Among 9 crystals of space group P6_3/mmc, I look for one whose volume per atom is 16.10 Å³ within 1.00 Å³. Each candidate gets its own PBE calculation in the unnamed plane-wave code. I start from the known mean atomic mass of the candidates, listed here.

| candidate | mean atomic mass (u) |
|---|---|
| GaGeSb2 | 96.5 |
| PbS | 119.6 |
| SrSi3 | 43.0 |
| Fe2Co3 | 57.7 |
| TaAs3 | 101.4 |
| PbTe | 167.4 |
| PbSe | 143.1 |
| H | 1.0 |
| K3Pd | 55.9 |

Earlier results for crystals of space group P6_3/mmc show that those with a higher mean atomic mass mostly have a larger volume per atom. I use this to choose the next candidate.

I start with SrSi3, which gives 21.45 Å³. That is too high, so I take a crystal with a lower mean atomic mass next: H, whose mean atomic mass is 1.0 u. It gives 16.47 Å³. This is the crystal I was looking for, so the search ends here.